Pressure needed for a chosen band gap in Mg2GeSnO6 (R3)

We looked for the pressure at which the band gap of Mg2GeSnO6 (R3) comes to 4.213 eV, allowing a tolerance of 0.020 eV. Each run used r2SCAN+D3(BJ) in VASP 6.6.1. Structures were relaxed with PBEsol first, and the properties were then calculated on those fixed structures with a different method. Calculations are available only at the following settings: 0, 2, 4 and 8 GPa.

The search begins at 0 GPa, which gives 3.899 eV. The first run sat at one end of the available settings and its value came out too low. That leaves only the settings on one side, so the next run uses 2 GPa, which gives 3.986 eV.

From the last two runs, a linear estimate places the target at about 7.2 GPa. At 8 GPa, the closest available setting, the result is 4.222 eV. This is within the tolerance of the target, so the search stops here after three runs.